## Search among crystals that contain titanium for a target maximum zone-centre phonon frequency without LO shift

Which of 12 crystals that contain titanium has a maximum zone-centre phonon frequency without LO shift of 528.94 cm⁻¹, within 20.00 cm⁻¹? The maximum zone-centre phonon frequency without LO shift is calculated for one candidate at a time, with PET-OMat-S in UPET.

The volume per atom of each candidate, known from earlier calculations, is listed in the following table.

```
candidate   structure  volume per atom (Å³)
TiNb5AlRu7       Amm2                15.578
SmTi2AlN       P4/mmm                17.214
TiMo3N4         Pm-3m                10.020
TiCoNiSi2       I-4m2                12.867
TiAl3            Cmmm                16.271
TiTaAg2          P2/m                17.500
HfTi2MoO8        Cmm2                11.531
TiVSi4           P2/c                13.470
TiAl2Pt       Heusler                15.192
Ca2TiRuO6      P4/mmm                11.821
HfTiNb2O8        Pmmm                12.068
Hf2TiRuN4        Pmmm                10.807
```

Earlier results for crystals that contain titanium show that those with a larger volume per atom mostly have a lower maximum zone-centre phonon frequency without LO shift. This was used to guide the choice of candidates.

For the first candidate, Ca2TiRuO6, a value of 803.97 cm⁻¹ is found. A crystal with a larger volume per atom is required, as the last value is too high. TiAl2Pt, whose volume per atom is 15.192 Å³, yields 317.42 cm⁻¹. The straight line through the two latest results indicates a volume per atom of about 13.727 Å³. Among those left, TiVSi4, at 13.470 Å³, is nearest. It yields 445.53 cm⁻¹. A straight line through the last two results puts the target at a volume per atom of about 12.349 Å³. Of the remaining candidates, HfTiNb2O8 comes closest with 12.068 Å³, and it gives 744.57 cm⁻¹. A straight line through the last two results puts the target at a volume per atom of about 13.079 Å³. Of the remaining candidates, TiCoNiSi2 comes closest (12.867 Å³), and it gives 540.93 cm⁻¹. The target of 528.94 cm⁻¹ is matched within the tolerance by this crystal, and the search was closed after five runs.